For Ga5P4N (Imm2), the share of Ga replaced by Al is sought that yields a formation energy of -0.7035 eV/atom, with a tolerance of 0.0200 eV/atom. Answers are obtained from r2SCAN calculations carried out with VASP. The available runs are restricted to settings of 0, 20, 60, 80 and 100 %.

We begin at 20 %, which gives -0.5238 eV/atom.

Because the value is too high and one run alone does not reveal which way to proceed, a second calculation at 80 % is carried out. It returns -0.6955 eV/atom.

This value lies within the tolerance, and the search therefore ends after two runs.